Reaching a set mean nearest-neighbour distance in Cu3Au5Sn8 (C2/m) by adjusting the biaxial strain in the (001) plane

At which biaxial strain in the (001) plane does the mean nearest-neighbour distance of Cu3Au5Sn8 (C2/m) come to 2.7015 Å, within 0.0003 Å? Calculations with r2SCAN in the unnamed plane-wave code answer this. No values are stored for settings other than -1.5, -0.75, 0, +0.75 and +1.5 %.

Starting at +0.75 % gives a value of 2.7008 Å. The value so far is too low. Since stretching a crystal usually moves its atoms apart, the next run uses +1.5 %, which gives 2.7025 Å. Although the target of 2.7015 Å lies between the results for +0.75 % and +1.5 %, no available setting reaches it within the tolerance. These two settings are neighbours. The closest result belongs to +0.75 %, at 2.7008 Å, and interpolating linearly gives about +1.06 % for the target.